### Screening crystals of space group I-4 for a wanted band gap

We look among 13 crystals of space group I-4 for a band gap of 1.8 eV within 0.2 eV, calculating one candidate after another with G0W0@PBE in VASP 6.6.1. The crystal structures were relaxed beforehand with PBEsol. Already available for all candidates is the mean atomic mass:

| candidate | mean atomic mass (u) |
|---|---|
| Al2GaInN4 | 37 |
| BPO4 | 18 |
| ScAl2InN4 | 34 |
| ScAl2GaN4 | 28 |
| Na2SbPN4 | 32 |
| TiSiO4 | 23 |
| RbK2TaO8 | 39 |
| InPS4 | 46 |
| GaPO4 | 27 |
| AlInHgSe4 | 94 |
| AlPO4 | 20 |
| NaSrLiGeS4 | 40 |
| SrMo2PbO8 | 51 |

The choice is guided by earlier results for crystals of space group I-4: a higher mean atomic mass mostly means a smaller band gap. GaPO4 comes first and yields 7.9 eV. Too high, hence AlInHgSe4, with mean atomic mass 94 u, which is higher. It gives 1.8 eV. The result meets 1.8 eV within the tolerance, and this crystal is the one looked for.